Sought is a crystal among 13 point defects in crystals that contain aluminium whose maximum gap near the Fermi level lies within 0.100 eV of 3.405 eV. Calculations use r2SCAN in VASP 6.6.1, one candidate after another.

Given data: the distance to the site's neighbours of every candidate, taken from earlier calculations.

| candidate | crystal structure | defect | mean distance to neighbours (Å) |
|---|---|---|---|
| ScAl2InS6 | R3 | Hg-doped, cell of 40 atoms | 2.930 |
| Al4GaAs5 | Cm | 12.5% Cd | 2.622 |
| Al3Ga2InN6 | Pm | Se-doped, cell of 24 atoms | 2.373 |
| Li3AlGa2O6 | C2/m | Zn-doped, cell of 48 atoms | 2.156 |
| AlGaAsP | Pmm2 | Zn-doped, cell of 32 atoms | 2.405 |
| ZnAl2S4 | I-4 | 10% Ge | 2.407 |
| Al2O3 | R-3c | Au-doped, cell of 40 atoms | 2.133 |
| Al2GaIn2Sb5 | Cm | 16.7% Hg | 2.788 |
| AlBO3 | R-3c | Zn-doped, cell of 40 atoms | 1.778 |
| AlGaSbAs | R3m | Te-doped, cell of 28 atoms | 2.708 |
| Al4GaB3P8 | Cm | 6.25% Si | 2.239 |
| Al3B5N8 | Cm | Zn-doped, cell of 32 atoms | 1.896 |
| AlGaIn2P4 | P-4m2 | Cd-doped, cell of 32 atoms | 2.541 |

Guide for the choice: in earlier results for point defects in crystals that contain aluminium, the maximum gap near the Fermi level is mostly smaller where the distance to the site's neighbours is larger. The search begins with Zn-doped AlBO3, which gives 6.182 eV. Too high. Next is Se-doped Al3Ga2InN6, chosen for its larger distance to the site's neighbours of 2.373 Å, and it gives 0.987 eV. Next comes Au-doped Al2O3, whose distance to the site's neighbours of 2.133 Å is nearest to 2.096 Å, where a straight line through the last two results reaches the target. It gives 3.292 eV. That is too low, so a crystal with a smaller distance to the site's neighbours comes next: Zn-doped Al3B5N8, with a distance to the site's neighbours of 1.896 Å. It gives 3.439 eV. Since this result meets the target within the tolerance, this crystal is the answer.